So here's the problem: for AlB3N4 (Imm2), what pressure gives a density of 2.484 g/cm³, to within 0.010 g/cm³? We'll work it out with r2SCAN+D3(BJ) calculations in VASP 6.6.1. Runs exist for 0, 1.5, 3, 4.5 and 6 GPa. Those are the only settings we can pick from.

We start at 0 GPa and get 2.383 g/cm³. The value so far is too low. We know that pressure raises the density, so the next setting should lie on the side that corrects this. That points to 3 GPa, which gives 2.557 g/cm³. Using a straight line through the two latest runs, we'd expect the target at about 1.7 GPa. We run the nearest setting, 1.5 GPa, and get 2.480 g/cm³. This result is within the tolerance, which ends the search.